The aim is a density of 1.79 g/cm³ for Rb (bcc), within 0.03 g/cm³, and the setting to vary is the pressure. Each run is an r2SCAN calculation in the unnamed plane-wave code. The runs I have available cover 0, 0.3, 0.7 and 1.5 GPa and nothing in between.

To start, I take 0.3 GPa and get 1.64 g/cm³. I have a value that is too low. Because pressure raises the density, the next setting to try is 1.5 GPa, and it yields 2.05 g/cm³.

If the value changed linearly, the target would be reached at about 0.74 GPa. The closest available setting is 0.7 GPa. It gives 1.80 g/cm³. This is near enough to 1.79 g/cm³, and the search is finished.